## Matching a target elastic constant C11 within a set of crystals that contain fluorine

The question addressed is which of 13 crystals that contain fluorine reaches an elastic constant C11 of 48.87 GPa, within 3.00 GPa. The elastic constant C11 is obtained candidate by candidate from MACE-MPA-0 calculations in MACE 0.3.16. The candidates and their volume per atom, as known from earlier calculations, are given in the table below.

```
candidate,volume per atom (Å³)
Cs3PtF5 (P4/mbm),24.26
NiHgF3 (cubic perovskite),13.50
MnNiF6 (R-3),12.23
Pt3PO4F3 (R3),17.32
KMnF3 (cubic perovskite),15.64
MgF2 (rutile),11.42
MnTlF3 (cubic perovskite),16.18
Cs2NaMoF6 (Fm-3m),18.73
K2PdF4 (I4/mmm),17.85
InRuF4 (P-43m),19.88
RbF (rock salt),23.39
PbF2 (fluorite),18.10
NaMnF3 (cubic perovskite),14.93
```

Among crystals that contain fluorine, a larger volume per atom has in earlier results mostly gone with a lower elastic constant C11, and the selection is guided accordingly. The search begins with InRuF4, which gives 66.55 GPa. This is too high, so a crystal with a larger volume per atom is taken next. The choice is RbF, with a volume per atom of 23.39 Å³, and it gives 49.12 GPa. The search among the crystals is therefore complete, with this crystal meeting the target of 48.87 GPa.